## Locating a crystal with a specified defect formation energy among aluminium vacancies

This search aimed to find, among 13 aluminium vacancies, one whose defect formation energy came within 0.3 eV of 2.6 eV. Each candidate was calculated in turn with PBE using Quantum ESPRESSO 7.5. Earlier calculations had provided the outward shift of the neighbours for every candidate. These values are given in the following table.

```
candidate    crystal structure                                                                              defect  mean outward shift of neighbours (Å)
AlInSbAs                P222_1                                                        Al vacancy, cell of 31 atoms                                  −0.3
Ti2NbAl5                  Pmm2   Al vacancy (site 5 of 5), −3% biaxial strain in the (100) plane, cell of 31 atoms                                   0.0
Al6NiRh2Ru3               Immm                          Al vacancy (next to 2 Ni, 2 Rh and 4 Ru), cell of 23 atoms                                   0.0
LaAlO3                  I4/mcm                                                        Al vacancy, cell of 39 atoms                                   0.1
Al2CS                      R3m  Al vacancy (3-fold site), −2% biaxial strain in the (0001) plane, cell of 27 atoms                                   0.2
KLaAl8                    C2/m                                          Al vacancy (site 3 of 4), cell of 29 atoms                                  −0.2
Al2PN                     P3m1                                          Al vacancy (4-fold site), cell of 35 atoms                                   0.2
AlIn2P3                   P3m1                                                        Al vacancy, cell of 23 atoms                                   0.1
AlN                zinc blende                                                        Al vacancy, cell of 53 atoms                                   0.2
Al6P5N                    P31m                                          Al vacancy (site 1 of 3), cell of 35 atoms                                   0.1
BaAlCdSi2                 P3m1                                                        Al vacancy, cell of 29 atoms                                  −0.8
AlIn3P4                   Pmm2                                                        Al vacancy, cell of 31 atoms                                   0.0
Ti2AlN                P6_3/mmc                                                        Al vacancy, cell of 31 atoms                                   0.0
```

Earlier results for aluminium vacancies showed that those with a larger outward shift of the neighbours mostly had a higher defect formation energy, and this guided the choice of candidates. Starting with the Al vacancy in BaAlCdSi2, the defect formation energy was found to be 0.3 eV. Since the result was too low, the next candidate was chosen with a larger outward shift of the neighbours. This was the Al vacancy in AlInSbAs (−0.3 Å), which gave 2.6 eV. The calculation for the Al vacancy in AlInSbAs gave 2.6 eV, which met the target of 2.6 eV after two runs.